Finding a crystal with a chosen surface energy among films that contain tungsten

Which of 9 films that contain tungsten has a surface energy of 2.214 J/m², within 0.090 J/m²? To answer this, candidates are calculated one after another with PBEsol in Quantum ESPRESSO 7.5.

For each candidate, the mean nearest-neighbour distance was already available from earlier calculations:

| candidate | crystal structure | film | mean nearest-neighbour distance (Å) |
|---|---|---|---|
| WMo3N2(100) | Imm2 | 8.4 Å | 2.06 |
| NbW(100) | Cmmm | 6.4 Å | 2.64 |
| ZrWN2(11-20) | P-6m2 | 3.6 Å | 2.04 |
| WMo2Si2Ge4(001) | C2/m | 18.7 Å | 2.60 |
| NbWC2(110) | P4/mmm | 8.8 Å | 2.13 |
| WN(10-10) | wurtzite | 10.0 Å | 1.99 |
| BaWO4(001) | I4_1/a | 12.5 Å | 1.94 |
| W3Mo2(110) | C2/m | 8.4 Å | 2.59 |
| WMo2Si6(001) | C222 | 13.2 Å | 2.50 |

Earlier results for films that contain tungsten show that those with a larger mean nearest-neighbour distance mostly have a higher surface energy. This was used to guide the choice of the next candidate.

For the first candidate, ZrWN2(11-20), the result is 1.520 J/m².

The result is below the target, so we choose a crystal with a larger mean nearest-neighbour distance, namely NbWC2(110) (2.13 Å). It gives 1.527 J/m².

This is too low, so a crystal with a larger mean nearest-neighbour distance is next: WMo2Si6(001), whose mean nearest-neighbour distance is 2.50 Å. It gives 2.216 J/m².

This crystal meets the target within the tolerance, which ended the search after three runs.